### How to pick, from crystals that contain indium, a crystal with a chosen Young's modulus

The task is to pick, from 12 crystals that contain indium, the one whose Young's modulus is 57.0 GPa within 6.0 GPa. We work through the candidates one by one, using PET-OMat-S+D3(BJ) in UPET. Before we start, it helps to look at the volume per atom of each candidate, which is known from earlier calculations.

```json
[
  {"candidate": "AlInBiP", "structure": "R3m", "volume per atom (Å³)": 28.66},
  {"candidate": "Ga4In4Se5S3", "structure": "P3m1", "volume per atom (Å³)": 25.73},
  {"candidate": "Sc6Ga2InN9", "structure": "P-31m", "volume per atom (Å³)": 11.04},
  {"candidate": "Ga5InAs6", "structure": "P3m1", "volume per atom (Å³)": 23.87},
  {"candidate": "AlGaIn4As3P3", "structure": "Cm", "volume per atom (Å³)": 25.08},
  {"candidate": "YAlIn2N4", "structure": "P1", "volume per atom (Å³)": 14.72},
  {"candidate": "InP", "structure": "wurtzite", "volume per atom (Å³)": 25.56},
  {"candidate": "Ga3InP4", "structure": "P-4m2", "volume per atom (Å³)": 21.45},
  {"candidate": "GaIn4P5", "structure": "Cm", "volume per atom (Å³)": 24.39},
  {"candidate": "Ga3In3Te4Se2", "structure": "Cm", "volume per atom (Å³)": 31.15},
  {"candidate": "AlGa3In4N8", "structure": "Pm", "volume per atom (Å³)": 13.41},
  {"candidate": "InPS4", "structure": "I-4", "volume per atom (Å³)": 23.59}
]
```

Among crystals that contain indium, earlier results show that the Young's modulus is mostly lower when the volume per atom is larger. This guides our choice of candidate. We start with InP. The calculation gives 80.2 GPa. We are above the target, so we go to AlInBiP, whose volume per atom of 28.66 Å³ is larger. This gives 65.3 GPa. From a linear estimate through the last two points, the target lay near a volume per atom of 30.39 Å³. The nearest candidate left was Ga3In3Te4Se2, with 31.15 Å³. Its result was 32.7 GPa. The search is now finished, and it has not found the crystal we were after. From the rule behind the search and the values computed so far, the volume per atom should fall between 28.66 Å³ and 31.15 Å³. Checking the remaining candidates shows that none of them is in this range. The nearest result came from AlInBiP, at 65.3 GPa.